This section determines, by calculation with PBE in GPAW, the pressure that gives InTe (rock salt) a Fermi velocity of 10.2 ×10⁵ m/s to within 0.1 ×10⁵ m/s. At settings other than 0, 1, 2, 3 and 4 GPa, no runs could be done.

A first run is made at 2 GPa. It gives 9.9 ×10⁵ m/s.

Being too low, the result calls for a change of setting whose direction is not yet known. The run at 3 GPa gives 10.2 ×10⁵ m/s.

The deviation from the target is now within the tolerance, and the search is concluded.